**Screening crystals of three elements for a target effective hole mass**

Here we look for a crystal among 13 crystals of three elements with an effective hole mass of 0.413 mₑ, within 0.100 mₑ, calculating the effective hole mass with HSE06 in the unnamed plane-wave code candidate by candidate.

Here are the candidates together with their band gap, as found in earlier calculations.

\begin{tabular}{lr}
\hline
candidate & band gap (eV) \\
\hline
NaInS2 (I-42d) & 3.092 \\
SrNb6O16 (Amm2) & 3.215 \\
LuNbO4 (I4\_1/a) & 5.490 \\
MgSb2O6 (C2/m) & 3.280 \\
HfCdN2 (I4\_1/amd) & 1.565 \\
ScGaO3 (R-3c) & 5.670 \\
CdPbO3 (R-3) & 1.262 \\
Al2AsP (P2\_1/m) & 1.002 \\
Mg2VO3 (Immm) & 3.272 \\
GdGa3O6 (C2/m) & 4.390 \\
LiGaSe2 (I-42d) & 3.161 \\
MgAs2O6 (C2/m) & 4.619 \\
ZrCdN2 (P3m1) & 2.405 \\
\hline
\end{tabular}

Among crystals of three elements, a larger band gap has mostly gone with a larger effective hole mass in earlier results. That is a useful guide for picking the next candidate. Starting with NaInS2, the calculation gives 0.727 mₑ. To bring the value down, a crystal with a smaller band gap is needed. ZrCdN2, with a band gap of 2.405 eV, gives 0.454 mₑ. The result falls within the tolerance, so this crystal is the answer and no more candidates need checking.